Screening crystals that contain hafnium for a given value of maximum zone-centre phonon frequency without LO shift

One candidate at a time, PET-MAD-S 1.6 calculations in UPET 0.3.1 give the maximum zone-centre phonon frequency without LO shift of 13 crystals that contain hafnium, with the aim of reaching 784 cm⁻¹ within 20 cm⁻¹.

Earlier calculations provide the mean nearest-neighbour distance for every candidate, as listed in the table.

| candidate | structure | mean nearest-neighbour distance (Å) |
|---|---|---|
| HfPN3 | Amm2 | 1.726 |
| HfSO | P2_13 | 2.242 |
| HfMo3N4 | P-6m2 | 2.167 |
| HfHgSbN | P3m1 | 2.275 |
| HfPtSi2 | Pmc2_1 | 2.540 |
| HfMoP2 | Imm2 | 2.507 |
| HfNb3N4 | P-6m2 | 2.212 |
| HfTaC2 | C2/m | 2.252 |
| HfO2 | P4_2/mnm | 2.083 |
| Hf2Nb3CN4 | Cm | 2.192 |
| HfTiSi2 | Pmmm | 2.667 |
| HfTiO4 | P2_1/c | 1.972 |
| Zr3HfSi4 | Pm | 2.579 |

Since earlier results for crystals that contain hafnium show that those with a larger mean nearest-neighbour distance mostly have a lower maximum zone-centre phonon frequency without LO shift, the mean nearest-neighbour distance of each candidate offered a guide to where its maximum zone-centre phonon frequency without LO shift would lie.

The first candidate is HfPN3, and its maximum zone-centre phonon frequency without LO shift comes out as 1094 cm⁻¹.

The result is too high. Turning to a larger mean nearest-neighbour distance, the next candidate is HfO2 (2.083 Å), which gives 799 cm⁻¹.

With this, the search has found the crystal it was looking for after two runs.